## Dependence of the effective electron mass of CdH2O2 (P-3m1) on the number of layers

This section determines the number of layers that brings the effective electron mass of CdH2O2 (P-3m1) to 0.36 mₑ, to within 0.01 mₑ, using r2SCAN+D3(BJ) as implemented in GPAW. Calculations are available only at the settings 1, 2, 3 and 4 layers.

Starting at 4 layers, the calculation produces 0.32 mₑ.

The result of the first run, made at an end of the range, is too low. Only settings on one side are left, and 3 layers comes next, giving 0.33 mₑ.

A further step in the same direction is needed, as the target was not yet reached. At 2 layers, the result is 0.36 mₑ.

This is close enough to the target of 0.36 mₑ, and the search stops.